I was looking for one among 15 crystals of space group I-42m with a band gap of 3.2 eV, to within 0.2 eV. Each candidate was calculated in turn in VASP 6.6.1 using PBEsol. For each candidate, the volume per atom from earlier calculations is shown in the table.

| candidate | volume per atom (Å³) |
|---|---|
| InCd2CuS4 | 22.73 |
| KScZr2O6 | 12.72 |
| CsLuSn2O6 | 13.38 |
| Rb2HgSnTe4 | 35.21 |
| Be2GaCuS4 | 16.15 |
| Zr2HfSiO8 | 10.53 |
| KLaNb2O6 | 12.79 |
| KYPb2O6 | 14.30 |
| KScHf2O6 | 12.42 |
| MgAl2Se4 | 24.73 |
| ZnBePb2As4 | 24.71 |
| Mn2GaAgSe4 | 24.29 |
| HfTi3Se8 | 21.50 |
| MnCu2SnTe4 | 28.18 |
| CaLi2SiO4 | 10.20 |

Earlier results for crystals of space group I-42m showed that those with a larger volume per atom mostly had a smaller band gap, so I used that to guide the choice.

1. I started with InCd2CuS4, which gave 0.3 eV.
2. The result fell short, so the next pick was CaLi2SiO4, which has a smaller volume per atom (10.20 Å³). That gave 5.3 eV.
3. From a linear estimate based on the last two results, the target corresponded to a volume per atom of roughly 15.46 Å³. The closest remaining candidate was Be2GaCuS4, at 16.15 Å³, which gave 2.1 eV.
4. Joining the last two results with a straight line gave about 14.10 Å³ for the volume per atom needed. I picked KYPb2O6 (14.30 Å³), the nearest one left, and got 0.0 eV.
5. The step to KYPb2O6 led away from the target, against expectation, so the volume per atom did not tell the whole story. The search continued. Since the value was too low, I went for Zr2HfSiO8, with a smaller volume per atom of 10.53 Å³. It came out at 4.0 eV.
6. A straight line through the last two results put the target at a volume per atom of about 11.28 Å³. Of the crystals left, KScHf2O6 came nearest (12.42 Å³), and it gave 3.2 eV.

With this crystal inside the tolerance, the search was complete after six runs.